The target is an ionisation energy of 5.185 eV for ZnSiN2 (P3m1), within 0.020 eV, and the setting to find is the thickness of a film with (11-20) faces. The runs used PBE in VASP. The available settings for runs are 4.6, 6.1, 7.7 and 9.2 Å, and no others.

I started at 9.2 Å, which gives 5.130 eV. With the first run at the limit of the range giving a value that was too low, every remaining setting lies on one side of it. Next in line was 7.7 Å, which gave 5.196 eV. The result is within the tolerance. The search is finished after two runs.